**Finding the strain along [001] under uniaxial stress at which Ba3ZrSn2O9 (P4/mmm) has the wanted mean nearest-neighbour distance**

At which strain along [001] under uniaxial stress does Ba3ZrSn2O9 (P4/mmm) reach a mean nearest-neighbour distance of 2.2446 Å, within 0.0005 Å? We settle this with rigid-ion Morse calculations done in LAMMPS. The available settings are -0.5, 0, +0.5 and +1 %, and any answer must come from this list.

At -0.5 %, the starting point, the result is 2.2343 Å. Our current value was too low. Physics helps here: stretching a crystal usually moves its atoms apart. That fixes the side of the next setting, +0.5 %, and the run there gave 2.2420 Å. A linear estimate from the two most recent runs gives about +0.84 %. The nearest available setting is +1 %, which yields 2.2448 Å. The value is within the tolerance, and we stopped the search at this point, after three runs in total.